Question: which of 10 crystals that contain gallium has a band gap of 0.424 eV, within 0.100 eV? We calculate the band gap with LDA in Quantum ESPRESSO, one candidate at a time.

The table lists the formation energy of every candidate, taken from earlier calculations.

| candidate | formation energy (eV/atom) |
|---|---|
| ScGa3O6 (R3) | -2.60 |
| GaInNi4 (P-6m2) | -0.18 |
| AlGa2In3N6 (P31m) | -0.57 |
| GaInO3 (R3c) | -2.03 |
| Al3Ga2As5 (R3m) | -0.41 |
| GaIn2AsP2 (Imm2) | -0.26 |
| GaAlN2 (R3m) | -1.24 |
| Sc3GaIn2N6 (C2/m) | -1.15 |
| Ga4Sb2AsP (Ama2) | -0.21 |
| GaIn2Sb3 (P3m1) | -0.08 |

Earlier results on crystals that contain gallium link the two properties. Where the formation energy is higher, the band gap is mostly smaller, and this guides which candidate to try. We start with GaIn2Sb3, which gives 0.000 eV. The value falls short. A lower formation energy should help, so Al3Ga2As5, at -0.41 eV/atom. It gives 1.035 eV. Join the last two results with a straight line and the target falls at a formation energy near -0.22 eV/atom. We take Ga4Sb2AsP, with -0.21 eV/atom, and get 0.000 eV. A straight line through the last two results puts the target at a formation energy of about -0.29 eV/atom. Of the candidates left, GaIn2AsP2 comes nearest, at -0.26 eV/atom, and gives 0.484 eV. That fits, so the search stops with this crystal after four runs.